### Finding the share of O replaced by N that gives SrLaCuO4 (I4mm) its target lattice parameter a

This memo tracks a search: for SrLaCuO4 (I4mm), what share of O replaced by N brings the lattice parameter a to 3.833 Å within 0.001 Å? Each run uses PBEsol in VASP. We can run the calculations at 0, 5, 12.5 and 25 % and at no other settings.

Our first run is at 0 %. It comes out at 3.828 Å. Too low at the very first setting, which was already at the edge of the range. So the search can only continue on one side, and 5 % is the next stop. It returns 3.833 Å. The search ends here, since this is within the tolerance. Total: two runs.